Finding the thickness of a film with (11-20) faces at which ZrTiNbN3 (P3m1) has a given density of states near the Fermi level

Find the thickness of a film with (11-20) faces for which the density of states near the Fermi level of ZrTiNbN3 (P3m1) equals 0.502 states/eV per atom, within 0.008 states/eV per atom. The calculations use PBEsol and run in the unnamed plane-wave code. Only the following settings can be computed: 4.6, 6.2, 7.7 and 9.3 Å.

At 6.2 Å, the first calculation gives 0.524 states/eV per atom. We are too high, but one run cannot show the way. The next run is at 4.6 Å. It gives 0.617 states/eV per atom. The direction was wrong. A run on the other side, at 7.7 Å, gives 0.503 states/eV per atom. This meets the target of 0.502 states/eV per atom within the tolerance. The search took three runs.